## Finding the pressure that gives K5LiSe3 (P-62m) a desired density

For K5LiSe3 (P-62m), the pressure is sought at which its density comes to 2.511 g/cm³, within 0.020 g/cm³, by means of PET-MAD-S 1.6 calculations performed with UPET. Calculations are available only at 0, 1, 2 and 3 GPa, so the answer can be given only in terms of these settings.

The search begins at 0 GPa, where the calculation yields 2.298 g/cm³. The value obtained so far is too low, and since pressure raises the density, the next run was placed at 1 GPa, which gave 2.501 g/cm³. No further calculation is required, as this result already lies within the tolerance.